Which biaxial strain in the (010) plane gives Al3In3As2P4 (Cm) a density of 4.01 g/cm³ within 0.01 g/cm³? Runs with PBEsol in VASP 6.6.1 answer this. The available settings are limited to -0.8, 0, +0.8 and +1.6 %.

Run 1 at 0 %: 4.10 g/cm³. The result is too high, and stretching a crystal usually lowers its density. The search therefore continues with +1.6 %, giving 4.01 g/cm³. The search is complete after two runs, as this result lies within tolerance.